Searching among crystals of space group P3m1 that contain oxygen for a set value of band gap

We look for a crystal among 13 crystals of space group P3m1 that contain oxygen whose band gap is 4.01 eV, to within 0.20 eV. Each candidate is calculated in turn, using WC in SIESTA.

The candidates and their formation energies, known from earlier calculations, are shown in the table below.

| candidate | formation energy (eV/atom) |
|---|---|
| MgCd3Cu2O6 | −1.19 |
| Ba2SrHfTi2O9 | −3.53 |
| YScO3 | −3.68 |
| LaYO3 | −3.71 |
| LaLu2ScO6 | −3.65 |
| LaLuO3 | −3.66 |
| LaScAl2O6 | −3.02 |
| MgZn2Cd3O6 | −1.54 |
| MgCd3Sn2O6 | −1.32 |
| ScGaO3 | −2.68 |
| LaY2ScO6 | −3.70 |
| LuScO3 | −3.65 |
| GaAgO2 | −0.95 |

Within crystals of space group P3m1 that contain oxygen, the formation energies and band gaps from earlier results mostly move in opposite directions. A higher formation energy thus points to a smaller band gap. This guides which candidate is tried next. The first candidate is Ba2SrHfTi2O9. Its band gap comes out as 2.14 eV. The value is below the target. The next candidate needs a lower formation energy. LaYO3 has −3.71 eV/atom and gives 3.95 eV. This matches the target of 4.01 eV within the tolerance. It is the crystal that was sought.